To find which of 14 crystals of space group P1 reaches a formation energy of -0.673 eV/atom within 0.100 eV/atom, the formation energy is calculated for one candidate after another with r2SCAN in the unnamed plane-wave code. Candidates and their volume per atom, from prior calculations:

```
candidate      volume per atom (Å³)
SiO2                         17.019
Al4Ga2SbAs3P2                22.953
Zn2HgS3                      19.638
KNaLi6Pb2O8                  11.939
SiGe2SnO8                    15.496
Be4Se3S5                     19.170
Hf3Si4GeO16                  17.135
Mg2GeSnAsP3                  24.143
TaNbO5                       12.842
AlIn5SbAs3N2                 23.341
MgGa2Te3Se                   30.890
TaSbO5                       13.672
TaV3O10                      10.750
Al2InB3Sb5As                 23.458
```

For crystals of space group P1, previous results link a larger volume per atom to a higher formation energy in most cases, which informs the next choice. First calculated: Al4Ga2SbAs3P2, at -0.533 eV/atom. To bring the value down, Zn2HgS3 is taken next, with a smaller volume per atom of 19.638 Å³. It gives -0.579 eV/atom. The target value -0.673 eV/atom is met by this crystal, and the search stops.